**Crystals of four elements: finding a crystal by its maximum zone-centre phonon frequency without LO shift**

Which of these 10 crystals of four elements reaches a maximum zone-centre phonon frequency without LO shift of 583.08 cm⁻¹? A miss of up to 20.00 cm⁻¹ is allowed. We compute the maximum zone-centre phonon frequency without LO shift of one candidate after another, using SevenNet-0 in SevenNet.

Earlier calculations give the mean nearest-neighbour distance of each candidate. They are listed below.

| candidate | mean nearest-neighbour distance (Å) |
|---|---|
| SrMnNiAs2 (I-4m2) | 2.5673 |
| YTi2AgO6 (Pmn2_1) | 1.9881 |
| Zr2Hf2NbN5 (R3m) | 2.2457 |
| CoPtIr2Si4 (Pm) | 2.3657 |
| Al2Ga2SiO8 (C2/m) | 1.8301 |
| CsVCuN2 (P-4m2) | 2.1847 |
| NbAlMoC (P-6m2) | 2.3241 |
| Zr2VCN2 (P-3m1) | 2.2303 |
| BaCaHf2O6 (Fm-3m) | 2.2498 |
| MgHg2Te2S (Imm2) | 2.7073 |

Earlier work on crystals of four elements helps here. In those crystals, the maximum zone-centre phonon frequency without LO shift mostly falls as the mean nearest-neighbour distance rises. So we pick candidates accordingly.

The first candidate is BaCaHf2O6. Its maximum zone-centre phonon frequency without LO shift comes out at 823.01 cm⁻¹.

Too high. The next candidate should have a larger mean nearest-neighbour distance. We take SrMnNiAs2 (2.5673 Å), which gives 218.43 cm⁻¹.

Drawing a straight line through the last two results suggests a mean nearest-neighbour distance of about 2.3758 Å. Next is CoPtIr2Si4, which comes nearest with 2.3657 Å. It returns 387.66 cm⁻¹.

Too low. The next candidate should have a smaller mean nearest-neighbour distance. We take NbAlMoC (2.3241 Å), which gives 470.81 cm⁻¹.

Consider where the search has led. The rule we followed, together with the results, puts the mean nearest-neighbour distance of the wanted crystal between 2.2498 Å and 2.3241 Å. We have no untried candidate in that range, so the search stops. Of all the results, that of NbAlMoC came nearest, at 470.81 cm⁻¹.